### Finding the pressure that gives Co3IrSi3Ge (R3) a chosen mean nearest-neighbour distance

The pressure is varied until the mean nearest-neighbour distance of Co3IrSi3Ge (R3) comes to 2.352 Å, within 0.001 Å. The runs use PW91 in GPAW 26.7.0. Runs can only be done at 0, 2.5, 5 and 7.5 GPa.

Starting at 0 GPa, the calculation gives 2.362 Å.
The current result is too high, and pressure usually brings the atoms closer together. The search therefore continues with 2.5 GPa, which gives 2.357 Å.
A straight line through the last two points crosses the target at about 5.0 GPa. Of the available settings, 5 GPa is nearest. It gives 2.353 Å.
That meets the target within the tolerance, so the search finishes with three runs.